The aim is to find, among 15 crystals that contain antimony, one with an effective electron mass of 0.127 mₑ, to within 0.030 mₑ. The effective electron mass is calculated with PBE in GPAW, one candidate at a time. Earlier calculations give the following band gap for each candidate.

```
candidate,band gap (eV)
Sc2BiSbTe4Se2 (Pm),0.40
Al3In3SbAs2P3 (P31m),0.31
ZrCoSb (half-Heusler),1.07
Pb2SbCl (P3m1),0.43
K2NaAu3Sb2 (R-3m),0.88
TaPbSbO6 (F-43m),2.66
CaMg2Sb2 (P-3m1),0.82
KSbN2O8 (R-3),2.31
Al12SbAsP10 (Amm2),0.92
Na3SbO4 (P2/c),2.22
KNa2SbI6 (P4/m),0.28
Al4SbAs2P (P3m1),0.49
Na2Sb2SeO3 (Imm2),1.06
Al2GaSbAs2 (Cm),0.69
InCd2SbS4Br2 (Cm),1.31
```

Earlier results for crystals that contain antimony show that those with a larger band gap mostly have a larger effective electron mass, which guides the choice.

The first candidate is Na2Sb2SeO3, with an effective electron mass of 0.773 mₑ. That is too high. The next candidate has a smaller band gap: KNa2SbI6 (0.28 eV), which gives 0.129 mₑ. That matches the target of 0.127 mₑ within the tolerance, so this is the crystal looked for, found after two runs.